### Search among films that contain indium for a given surface energy

One candidate at a time, PET-MAD-S 1.6 calculations in UPET 0.3.1 give the surface energy of 12 films that contain indium, until one reaches 0.25 J/m² within 0.04 J/m².

The mean nearest-neighbour distance of each candidate is known from earlier calculations:

| candidate | crystal structure | film | mean nearest-neighbour distance (Å) |
|---|---|---|---|
| AlIn4As5(11-20) | R3m | 4.2 Å | 2.5365 |
| In2S3(0001) | R-3c | 6.0 Å | 2.4522 |
| Sc4AlInN6(010) | Pmmn | 9.4 Å | 2.0370 |
| In2O3(0001) | R-3c | 7.4 Å | 2.0628 |
| AlInAs2(11-20) | R3m | 6.3 Å | 2.4851 |
| KInTe2(101) | I4/mcm | 8.5 Å | 2.9511 |
| AlGaInP3(010) | Imm2 | 8.0 Å | 2.3786 |
| InCu2Au2Sn(100) | I4mm | 6.0 Å | 2.6537 |
| NbInSi2(11-20) | R3m | 6.9 Å | 2.5400 |
| In2Bi(11-20) | P-6m2 | 5.4 Å | 3.2131 |
| AlIn3As4(010) | Cm | 10.5 Å | 2.5366 |
| Al2InAsP2(11-20) | P3m1 | 4.0 Å | 2.3540 |

Among films that contain indium, a larger mean nearest-neighbour distance has mostly gone with a lower surface energy in earlier results. The search uses this as a guide. AlGaInP3(010) comes first and gives 0.84 J/m². To lower the result, InCu2Au2Sn(100) is chosen for its larger mean nearest-neighbour distance of 2.6537 Å. It gives 0.90 J/m². Against the rule of thumb, InCu2Au2Sn(100) moved the result away from the target. The mean nearest-neighbour distance is not all that counts, and the search goes on. Since the value exceeds the target, KInTe2(101) follows, with a larger mean nearest-neighbour distance (2.9511 Å) and a result of 0.37 J/m². This is too high, so a crystal with a larger mean nearest-neighbour distance is next: In2Bi(11-20), at 3.2131 Å. It gives 0.26 J/m². The result is within tolerance, and the search ends with this crystal after four runs.